Using PBEsol in the unnamed plane-wave code, we calculate the formation energy of 15 crystals that contain indium one at a time until one reaches -0.4291 eV/atom, within 0.0900 eV/atom.

For each candidate, the table below lists the mean nearest-neighbour distance obtained in earlier calculations.

```
candidate      structure  mean nearest-neighbour distance (Å)
In2Pd             P4/mmm                                2.804
GaIn2SbAs2         I-4m2                                2.600
In2Au             P4/mmm                                2.866
In2Co             I4/mcm                                2.649
ScZn3InO6            R3m                                1.987
Zn3In3As2PTe3         Cm                                2.490
Ta3In5             Im-3m                                2.946
YSc7In4N12          I4mm                                2.237
In3B5As8              Pm                                2.124
In3AsPN             P3m1                                2.375
In2Ni3S2            R-3m                                2.299
AlGa4InN6             Cm                                1.942
Y3Sc2InN6           P3m1                                2.326
In2AgAu2           P-3m1                                2.769
ScAlIn2O6          P-6m2                                2.001
```

For crystals that contain indium, earlier results indicate that the formation energy is mostly higher where the mean nearest-neighbour distance is larger. This relation helps in choosing which candidate to try.

A first calculation on AlGa4InN6 yields -0.5980 eV/atom. Being below the target, this result leads us to ScAlIn2O6, which has a larger mean nearest-neighbour distance of 2.001 Å. The calculation returns -2.4325 eV/atom. The value for ScAlIn2O6 went away from the target rather than toward it. Clearly the mean nearest-neighbour distance is not the whole story, and the search continues. As the value is too low, the next candidate should have a larger mean nearest-neighbour distance. For In2Pd, with 2.804 Å, the calculation gives -0.3698 eV/atom. Since this result falls within the tolerance, this is the crystal that was sought, found after three runs.